Which of the crystals of four elements has the wanted mean nearest-neighbour distance

Goal: find, among 9 crystals of four elements, a crystal whose mean nearest-neighbour distance is 2.0830 Å within 0.0300 Å. Calculations use PBE in VASP 6.6.1, one candidate at a time. Already available for every candidate is the mean atomic mass, listed here.

| candidate | structure | mean atomic mass (u) |
|---|---|---|
| Li4ZrPbO6 | C2 | 35.2 |
| LuMnIn2Ni4 | R-3m | 86.8 |
| ReWMoS9 | P3m1 | 62.9 |
| Sr2Pb2As3Cl3 | Cm | 92.1 |
| BaSrMg4Bi4 | P-3m1 | 115.8 |
| HfPtP2Cl2 | P2/m | 84.4 |
| Nb4VC2N3 | P-6m2 | 48.9 |
| Ca2TaSbO6 | I4/m | 47.9 |
| Zr2AlAsTe2 | P-4m2 | 89.9 |

Previous data on crystals of four elements link a higher mean atomic mass to a larger mean nearest-neighbour distance in most cases, and that steers which candidate comes next.

1. Starting with Nb4VC2N3, the result is 2.1994 Å.
2. Above target, so the next pick is Li4ZrPbO6, whose mean atomic mass, 35.2 u, is lower. Result: 2.0895 Å.

This is the crystal we were looking for, so the search stops here.